# Finding a wanted elastic constant C44 among crystals with the Heusler structure

The task is to find which of 11 crystals with the Heusler structure has an elastic constant C44 of 66 GPa, within 3 GPa. The elastic constant C44 is calculated for one candidate at a time, with MACE-MPA-0 in MACE 0.3.16.

The mean nearest-neighbour distance of every candidate is known from earlier calculations. It is listed below.

| candidate | mean nearest-neighbour distance (Å) |
|---|---|
| TbGaCd2 | 3.0929 |
| TiTaRu2 | 2.7013 |
| Lu2MgIn | 3.2045 |
| Lu2MgGa | 3.1104 |
| Li2AgSb | 2.8376 |
| MnRh2Sn | 2.7288 |
| TiTaMo2 | 2.7787 |
| Lu2MgAl | 3.1288 |
| Ca2LiIn | 3.3617 |
| Al2CoRu | 2.5400 |
| TaAgRu2 | 2.7317 |

Among crystals with the Heusler structure, a larger mean nearest-neighbour distance mostly goes with a lower elastic constant C44. Earlier results show this. The choice of candidate follows from it.

1. First candidate: Lu2MgGa. The calculation gives 43 GPa.
2. The value falls short. A smaller mean nearest-neighbour distance should help. Li2AgSb has 2.8376 Å and gives 38 GPa.
3. Against the rule of thumb, Li2AgSb moved the value away from the target. The mean nearest-neighbour distance does not settle everything. The search carries on. To bring the value up to the target, we chose a crystal with a smaller mean nearest-neighbour distance, namely TiTaRu2 at 2.7013 Å. The result is 65 GPa.

That is the crystal looked for. No further candidates are needed.